Screening of crystals that contain palladium for a chosen volume per atom

Target: a volume per atom of 17.9 Å³, within 0.3 Å³. Candidates: 12 crystals that contain palladium. Each is calculated in turn with PET-OMat-S in UPET. For each candidate, the mean atomic mass is already known. It is given below.

```
candidate      structure  mean atomic mass (u)
In2Pd3              R-3m                 109.8
BaSrHf2Pd4Bi4        R3m                 153.6
Pd5Pt3            I4/mmm                 139.7
MnPd6O8            Fm-3m                  54.8
Co2PdS4           spinel                  50.4
Pd3Sn2Sb2             Cm                 114.3
LaAl3Pd2          P6/mmm                  72.1
Zr4Pd3PtGe4           Pm                  97.5
TiPdPt2Si4            Pm                  82.1
PdRuMo2           P4/mmm                  99.8
AgAuPdSn              Pm                 132.5
NiPdIrSi6           Imm2                  58.4
```

Earlier results cover crystals that contain palladium. Within this group, the volume per atom is mostly larger when the mean atomic mass is higher. This trend guides the next choice.

The first calculation is for MnPd6O8. The result is 12.1 Å³. The last result is too low. A crystal with a higher mean atomic mass is next. This is In2Pd3, with a mean atomic mass of 109.8 u. It gives 17.9 Å³. This is the crystal looked for. The search concludes.